The aim here is to find the share of Ge replaced by Si at which HfMn3Fe3Ge6 (P2) has a Young's modulus of 214.05 GPa, to within 3.00 GPa, using PET-OMat-S in UPET 0.3.1. Runs are only possible at the following settings: 16.7, 66.7, 83.3 and 100 %.

Our first run is at 100 % and gives 272.41 GPa.

Next came 66.7 %, which gave 246.28 GPa. It was chosen because the first run, made at the outermost setting, had produced a value that was too high, leaving only the settings on one side.

A linear estimate from the last two results puts the target near 26 %. We therefore run at 16.7 %, the closest available setting, and obtain 212.72 GPa.

This meets the tolerance, and the search ends here, having taken three runs in total.